Among 10 crystals that contain gallium, a crystal with a band gap of 1.87 eV, within 0.07 eV, was sought. The band gap was calculated for one candidate at a time with LDA in CP2K 2026.2. For all candidates, the mean atomic mass is already known and is given in the following table.

```
candidate         mean atomic mass (u)
Y2GaBN4 (Pm)                        39
AlGa2InSb3P (Pm)                    85
Ga2SnO4 (Ama2)                      46
Al2GaB3N6 (Amm2)                    20
Ga2AsN (P3m1)                       57
LaGa3Cu (I4mm)                      82
GaIn4N5 (Imm2)                      60
AlGa4P5 (I-4m2)                     46
VGaO4 (Cmmm)                        31
GaIn5As3N3 (Cm)                     76
```

Among crystals that contain gallium, a higher mean atomic mass has mostly gone with a smaller band gap in earlier results, and the selection was made accordingly.

Starting with GaIn5As3N3, the band gap comes out as 0.00 eV.

Since the value falls short of the target, Y2GaBN4 was taken next because of its lower mean atomic mass of 39 u. The result is 1.68 eV.

Connecting the last two results by a straight line gives a mean atomic mass of about 35 u for the target. The next candidate, VGaO4 (31 u), gives 0.37 eV.

Contrary to the expected trend, the result for VGaO4 is further from the target. The mean atomic mass is therefore not all that counts. Further candidates were calculated. To raise the result, a candidate with a lower mean atomic mass was selected: Al2GaB3N6, with 20 u. It gives 1.83 eV.

This crystal is the one sought, and the search ends after four runs.